## Search among crystals that contain magnesium for a target band gap

This search looked among 12 crystals that contain magnesium for one with a band gap of 2.4 eV, within 0.1 eV, calculating one candidate after another with LDA in VASP. The structures used here came from an earlier relaxation with PBE. The mean atomic mass of each candidate was already known and is listed below.

```
candidate   structure  mean atomic mass (u)
SrMg2N2         P-3m1                 32.85
MgHg2Te3         Imm2                134.71
MgZn3CdS5         R3m                 49.32
MgZn3CdSe5        R3m                 72.77
Li2MgMn3O8       R-3m                 23.64
Mg2Sn2As3         R3m                 72.97
Cs2Mg3SeN2     P6/mmm                 55.71
MgAlInO4          R3m                 32.87
MgTiO3            R-3                 24.03
MgZnF4        P-42_1m                 27.61
MgTiOs2C4        P4mm                 62.58
MgZn3CdO5         R3m                 41.28
```

Earlier results for crystals that contain magnesium showed that those with a higher mean atomic mass mostly had a smaller band gap. This guided the choice of candidates. First, MgZn3CdS5 was calculated: 1.4 eV. This was too low, so a crystal with a lower mean atomic mass came next: MgZnF4, whose mean atomic mass was 27.61 u. It gave 4.4 eV. By a straight line through the last two points, the target lay at a mean atomic mass of about 42.08 u. Among the remaining candidates MgZn3CdO5 was nearest (41.28 u) and gave 0.4 eV. A straight line through the last two results put the target at a mean atomic mass of about 34.45 u. Of the candidates left, MgAlInO4 came nearest, at 32.87 u, and gave 2.4 eV. That result was within the tolerance, and the search among the crystals ended with this one.